The aim is to find, among 11 crystals of space group P3m1, a crystal with a density of states near the Fermi level of 0.54 states/eV per atom, allowing 0.03 states/eV per atom. Calculations with PBEsol in VASP 6.6.1 are done for one candidate after another.

The volume per atom of every candidate is already known from earlier calculations and is collected below.

<table>
<tr><th>candidate</th><th>volume per atom (Å³)</th></tr>
<tr><td>NbC</td><td>13.7</td></tr>
<tr><td>NiCuPt</td><td>12.6</td></tr>
<tr><td>Al2GaAsN2</td><td>13.7</td></tr>
<tr><td>Ni2PF</td><td>11.8</td></tr>
<tr><td>Si3Sn2Pb3</td><td>30.7</td></tr>
<tr><td>Ga3As2N</td><td>18.8</td></tr>
<tr><td>Co5CuAg2</td><td>12.2</td></tr>
<tr><td>Al2Ni2Cu</td><td>13.0</td></tr>
<tr><td>Al2GaSb2N</td><td>22.7</td></tr>
<tr><td>VSiC2</td><td>10.9</td></tr>
<tr><td>ZrTiWN3</td><td>10.3</td></tr>
</table>

Earlier results give a useful pointer here: among crystals of space group P3m1, those with a larger volume per atom tend, in most cases, to have a lower density of states near the Fermi level.

A first calculation on Ni2PF yields 0.60 states/eV per atom. This is too high, so a crystal with a larger volume per atom is chosen next: Al2Ni2Cu, with a volume per atom of 13.0 Å³. It gives 0.55 states/eV per atom. That crystal meets the target within the tolerance, so the search concludes here, having taken two runs.